This page records a search for the biaxial strain in the (0001) plane that brings the mean nearest-neighbour distance of ScGaN2 (R-3m) to 2.1630 Å (tolerance 0.0010 Å), using PET-MAD-S 1.6 in UPET. I have -1, -0.5, 0, +0.5 and +1 % to choose from when setting up runs, and nothing in between.

I started at -1 %, which gives 2.1508 Å.

The result so far is too low. Since stretching a crystal usually moves its atoms apart, I moved to 0 %, which gives 2.1629 Å. That is within the tolerance, so the search ends here.